For HfTa4W2C7 (R3m), we look for the biaxial strain in the (0001) plane that brings the density to 14.63 g/cm³, allowing a tolerance of 0.03 g/cm³. Each run is a PET-OMat-S calculation in UPET. Calculations can be run only at the settings -1.5, -0.75, 0, +0.75 and +1.5 %.

The first run, at -0.75 %, gives 14.51 g/cm³.

We know that stretching a crystal usually lowers its density. With the current value too low, this points to -1.5 % as the next setting, and the run there gives 14.62 g/cm³. The result is within the tolerance of the target value, so no further runs are needed. In total the search took two runs.